# Which biaxial strain in the (100) plane yields the wanted in-plane stress for TiTaSi4 (P2/c)

At what biaxial strain in the (100) plane does TiTaSi4 (P2/c) have an in-plane stress of -3.1 GPa, within 0.5 GPa? PET-OMat-S runs in UPET are used to find out. Runs are possible only at -1.5, -0.75, +0.75 and +1.5 %.

Starting at +0.75 % yields 2.5 GPa. Current value: too high. It is known that more stretching needs more tensile stress. Accordingly, -0.75 % comes next and gives -2.8 GPa. That is within the tolerance of the target, so the search ends.